### Density of states near the Fermi level of FeNi (P4/mmm) as a function of biaxial strain in the (001) plane

Runs in GPAW with PBE are used to find the biaxial strain in the (001) plane at which the density of states near the Fermi level of FeNi (P4/mmm) comes to 0.666 states/eV per atom, to within 0.006 states/eV per atom. Geometries come from an earlier relaxation with PBEsol. Calculations are limited to -4.5, -3, -1.5 and 0 %.

First run at 0 %: the result is 0.615 states/eV per atom. The first run used the setting at one end of the range, and its value was too low. Only settings on one side remain, so −1.5 % is next. It gives 0.620 states/eV per atom. Right direction, too short a step. At −4.5 %, further on, the value is 0.741 states/eV per atom. On a linear estimate the target lies at about −2.6 %. The nearest setting that can be used is −3 %. It gives 0.663 states/eV per atom. −3 % is the answer, with 0.663 states/eV per atom. In total the search used four runs.